One of 14 crystals of space group Cmmm is wanted whose density is 6.77 g/cm³ within 0.30 g/cm³. The density comes from PET-OMat-S runs in UPET 0.3.1, one crystal per run. Already available for every candidate is its mean atomic mass:

```
candidate    mean atomic mass (u)
NiCu3                          62
Ti2Al6CuPt3                    76
W2SO9                          45
ScSbO4                         38
Zn2CdCo6Si3                    57
CoNi9Pt2                       81
Ag2Ir3Ru5                     130
HfVSe4                         91
V2Se5                          71
Al8Ni5Cu2Ir                    52
FeCoNi2                        58
CuAg2Rh                        96
NiIr2RuSi8                     64
MgW                           104
```

In earlier results for crystals of space group Cmmm, mean atomic masses and densities mostly rise together: a higher mean atomic mass, a higher density. The selection follows this trend. The first candidate is Ag2Ir3Ru5, with a density of 14.64 g/cm³. The value exceeds the target, so the next candidate has a lower mean atomic mass. FeCoNi2, at 58 u, gives 8.74 g/cm³. Since that is too high, ScSbO4, with a lower mean atomic mass of 38 u, is next. Result: 5.21 g/cm³. A straight line through the last two results puts the target at a mean atomic mass of about 47 u. Nearest among the rest is W2SO9 (45 u), which gives 5.51 g/cm³. The result is below the target. We move to a higher mean atomic mass and take Zn2CdCo6Si3 (57 u), which gives 7.98 g/cm³. Linear estimate: mean atomic mass ≈ 51 u. Closest remaining candidate: Al8Ni5Cu2Ir, at 52 u. Result: 6.85 g/cm³. This crystal is the one sought, and the search ends here.